## A crystal with a chosen longitudinal speed of sound among crystals of space group Cm

I ask which of 13 crystals of space group Cm has a longitudinal speed of sound of 4.7 km/s, within 0.1 km/s, and calculate the longitudinal speed of sound for one candidate at a time with MACE-MPA-0 in MACE.

Each candidate's mean atomic mass is given below. These values are known before the search starts.

| candidate | mean atomic mass (u) |
|---|---|
| Si2Ge4Sn3C | 71 |
| Zn3CdHg2Se6 | 99 |
| Al2Ga4SbPN4 | 45 |
| Al3Ga2As3P2 | 51 |
| ZnCdGe2O4 | 48 |
| MgHgS2 | 72 |
| Sc2AlGa3P3N3 | 38 |
| Mg2Zn5CdO8 | 38 |
| Si11Sn | 36 |
| LuAlGa2O6 | 44 |
| MgMnSO | 32 |
| WMo2Si5Ge | 65 |
| Al2CoPd6 | 83 |

For crystals of space group Cm, earlier results show that a lower longitudinal speed of sound mostly comes with a higher mean atomic mass. This guides my choice among the candidates.

1. The first candidate is Si11Sn, and its longitudinal speed of sound comes out as 6.5 km/s.
2. Too high. I therefore pick WMo2Si5Ge, whose mean atomic mass is higher at 65 u, and obtain 7.8 km/s.
3. This goes against the rule: WMo2Si5Ge lies further from the target than before. So mean atomic mass alone does not settle the matter, and I continue. To bring the value down I take Al2CoPd6, whose mean atomic mass of 83 u is higher. It yields 4.8 km/s.

The search is complete after three runs, since this is the crystal sought.